### Screening crystals that contain titanium for a target formation energy

Among 16 crystals that contain titanium, a crystal with a formation energy of −1.82 eV/atom, within 0.10 eV/atom, was sought. Candidates were calculated one after another using PBEsol in the unnamed code.

Earlier calculations had already given mean nearest-neighbour distance for every candidate. These values are listed below.

```
candidate,structure,mean nearest-neighbour distance (Å)
Ti8Si7Ge,Pmmm,2.61
ZrHf2TiN4,I-4m2,2.21
TiMnCo4Sn2,P4/nmm,2.57
TiRuGe,P4/nmm,2.58
MgTi2,P6_3/mmc,2.74
Zr3TiN4,I4/mmm,2.22
TiTa2Al,P4/mmm,2.80
ZrHfTi2Si8,Amm2,2.52
BaTiS4,C2/c,2.32
Ba3Ti2SnO9,Cmm2,2.10
ZrTiSi2,Pmc2_1,2.53
TiNiGe,half-Heusler,2.42
Ti2VWO8,Cm,1.86
HfTi2SiO8,Pm,1.89
Zr2Ti2NbWN6,P3m1,2.16
HfTi2WSi4,Pm,2.48
```

Among crystals that contain titanium, a larger mean nearest-neighbour distance had mostly gone with a higher formation energy in earlier results, and the choice was guided by this.

Starting with BaTiS4, the result was −1.36 eV/atom. Being too high, the value called for a crystal with a smaller mean nearest-neighbour distance. ZrHf2TiN4, at 2.21 Å, was chosen and gave −1.87 eV/atom. This crystal was within the tolerance of the target, and the search ended after two runs.